We search among 10 crystals of space group R3m for one with a minimum direct gap of 1.611 eV. A difference of 0.100 eV is allowed. Each candidate is calculated in turn with LAK in VASP. The structures used here come from an earlier relaxation with r2SCAN.

We start from the mean atomic mass, which is known for all candidates:

```
candidate,mean atomic mass (u)
Ga5SbAsP3,63.82
LiBrO3,26.97
CuSbTeSe,97.97
Cd5SeS4,76.93
ZnHgS2,82.52
HfSi4C5,35.09
Al3In2As3P2,59.73
HgPbS2,117.98
Be4CdSe2S3,40.26
AlGaIn2Sb4,101.67
```

Earlier results hold a useful hint for crystals of space group R3m. Those with a higher mean atomic mass tend to have a smaller minimum direct gap. So the mean atomic mass guides the search.

First we calculate HgPbS2. Its minimum direct gap is 1.464 eV.

This is too low. So we pick a crystal with a lower mean atomic mass: AlGaIn2Sb4, with 101.67 u. It gives 0.211 eV.

This goes against our guide. The result for AlGaIn2Sb4 is further from the target. Clearly the mean atomic mass does not decide everything. The search goes on. With the result below the target, the search moved to Ga5SbAsP3, whose mean atomic mass is lower at 63.82 u, and obtained 0.399 eV.

The result is too low. A crystal with a lower mean atomic mass should help. We choose HfSi4C5, at 35.09 u, and get 1.619 eV.

So this is the crystal we were looking for.